The aim is to find the thickness of a film with (10-10) faces at which the work function of V2AlC (P6_3/mmc) comes to 4.328 eV, within 0.020 eV. Calculations with PBEsol in Quantum ESPRESSO are used for this. Runs may be made at 5, 7.5, 10 and 12.5 Å. No other settings are possible.

The first run, at 10 Å, gives 3.913 eV. The value is too low, but a single run does not indicate the direction. A second run at 12.5 Å gives 3.903 eV. Going the other way, to 7.5 Å, gives 4.040 eV. Moving in the same direction, the next run is made at 5 Å, since the last step fell short. The result is 4.334 eV. This is within the tolerance, and the search ends here.